Setting the lattice parameter c of BaZrN2 (P4/nmm) by variation of pressure

The question addressed was at what pressure the lattice parameter c of BaZrN2 (P4/nmm) would be 8.269 Å, with a tolerance of 0.020 Å. It was answered by a series of r2SCAN calculations in the unnamed plane-wave code. Only the settings 0, 4, 8, 12 and 16 GPa were accessible to the calculations.

The initial setting was 0 GPa, for which 8.402 Å was obtained. The current value was too high, and because pressure usually shortens the lattice parameters, the search turned to the side this implied. At 8 GPa the result was 8.138 Å.

Drawing a straight line through the two most recent results gave an estimate of about 4.0 GPa. At 4 GPa, the nearest setting available, the value was 8.258 Å. This value satisfied the tolerance set for the target, and the search finished after three runs in total.